## The shear modulus of crystals that contain scandium: a screening study

Calculations with PET-OMat-S in UPET are made one candidate at a time to find which of 12 crystals that contain scandium has a shear modulus of 29.19 GPa, within 4.00 GPa.

Values of formation energy for all candidates are available from previous calculations:

\begin{tabular}{lr}
\hline
candidate & formation energy (eV/atom) \\
\hline
Y3Sc4InN8 (Pmmm) & -1.5510 \\
Sc4AlGaN6 (Cmmm) & -1.4508 \\
ScCr2 (P6\_3/mmc) & 0.1394 \\
Y2ScIn5N8 (Pm) & -0.5204 \\
ScAlN2 (P4/mmm) & -1.4422 \\
RbMg4ScAs4 (P2/m) & -0.6634 \\
ScFe3B2 (P6/mmm) & -0.4260 \\
Sc2GaInN4 (Cmmm) & -0.8643 \\
Y4MgScRh2 (R-3m) & -0.2907 \\
YScGaInN4 (P2/m) & -0.7951 \\
Sc2AlGaN4 (C2/m) & -1.2529 \\
Sc6TlSnB2 (Fm-3m) & -0.4898 \\
\hline
\end{tabular}

The choice of candidates follows a trend seen in earlier results for crystals that contain scandium, where a higher formation energy mostly goes with a lower shear modulus.

First, Sc6TlSnB2 is calculated. Its shear modulus is 61.87 GPa.

The result is too high. The next candidate, ScCr2, has a higher formation energy (0.1394 eV/atom) and gives 30.22 GPa.

The search ends here, since this crystal meets the target within the tolerance.